Which of 13 crystals that contain copper has a band gap of 1.8 eV, within 0.1 eV? The band gap is calculated with DD-RSH-CAM in the unnamed code, one candidate at a time. The crystal structures were relaxed beforehand with HSE06.

Already known for all candidates is the mean atomic mass:

\begin{tabular}{lr}
\hline
candidate & mean atomic mass (u) \\
\hline
GaInCu2S4 (I-4) & 55 \\
ZnGa2CdCu2S6 (P1) & 53 \\
Ga2CuPSeS (C222\_1) & 57 \\
Y4Cu4SeS3O4 (I4mm) & 53 \\
Sc2InCu3O6 (C2/m) & 41 \\
Y2Cu2SeSO2 (Imma) & 56 \\
CuScO2 (R-3m) & 35 \\
InCuO2 (R-3m) & 53 \\
ScIn2Cu3O6 (C2/m) & 47 \\
YCuSO (P4/nmm) & 50 \\
GaCuSe2 (I-42d) & 73 \\
YCuSeO (P4/nmm) & 62 \\
Y4Cu4Se3SO4 (I4mm) & 59 \\
\hline
\end{tabular}

In earlier results for crystals that contain copper, the band gap is mostly smaller where the mean atomic mass is higher. Candidates are chosen accordingly.

CuScO2 comes first and gives 4.7 eV. The result is too high, so YCuSeO follows, with a higher mean atomic mass of 62 u. It yields 3.0 eV. Too high. Next is GaCuSe2, whose mean atomic mass is higher at 73 u, giving 1.8 eV. This crystal meets the target 1.8 eV within the tolerance and ends the search after three runs.